Search over pressure for a target volume per atom of Mg3Zn2Be3S8 (C2/m)

For Mg3Zn2Be3S8 (C2/m), the pressure is varied until the volume per atom is within 0.20 Å³ of 16.82 Å³. All runs use PBE in VASP 6.6.1. The permitted settings are 0, 2, 4 and 8 GPa. No other values can be requested.

At 0 GPa, the first calculation yields 17.51 Å³. 4 GPa is chosen next. The value so far is too high, and pressure lowers the volume per atom. The run with 4 GPa gives 15.30 Å³.

From the last two points, a straight line predicts the target at about 1.2 GPa. Running at 2 GPa, the nearest available value, gives 16.74 Å³. The result matches 16.82 Å³ within the tolerance. The search ends after three runs.